**Finding the thickness of a film with (001) faces that gives HfSe2 (P2_1/c) a chosen band gap**

Goal: find the thickness of a film with (001) faces at which the band gap of HfSe2 (P2_1/c) equals 0.90 eV to within 0.02 eV. Method: PBE calculations in CP2K 2026.2. The structures used here are not relaxed with the same method. They were relaxed earlier with PBEsol. Only the following settings can be used in a run: 6.5, 9.7, 12.9 and 16.2 Å.

We start at 9.7 Å. The result is 1.00 eV. The result is too high, and one point does not give a direction. A second run at 12.9 Å gives 0.98 eV.

The result moved toward the target but did not reach it. So we go further, to 16.2 Å, and get 0.90 eV. The value is close enough to the target of 0.90 eV, so no further run is needed.